At which share of S replaced by Se does the lattice parameter c of Hf3P2S3 (P-62m) come to 3.583 Å, within 0.002 Å? PET-OMat-S calculations in UPET 0.3.1 were used to find out. The calculations could be set up at 0, 33.3, 66.7 and 100 % and at no other settings.

Run one was done at 100 % and gave 3.557 Å.

Since the first run was already at the limit of the range and gave too low a value, the remaining settings all lay in one direction. 66.7 % was selected next. Result: 3.571 Å.

The last two runs, joined by a straight line, indicated about 38 %. At 33.3 %, the closest available, the result was 3.584 Å.

That value lay within the tolerance, and the search was closed.